The question considered is which share of Na replaced by K brings the volume per atom of NaH (rock salt) to 22.250 Å³, with a tolerance of 0.400 Å³. It is answered by PET-OMAD-S calculations in UPET. Calculations are available only at the following settings: 0, 25, 50, 75 and 100 %.

The first run, at 75 %, gives 20.192 Å³. The value is too low, and a single point does not indicate the direction of change. A second run at 100 % gives 22.029 Å³. As the result falls within the tolerance, the search is complete.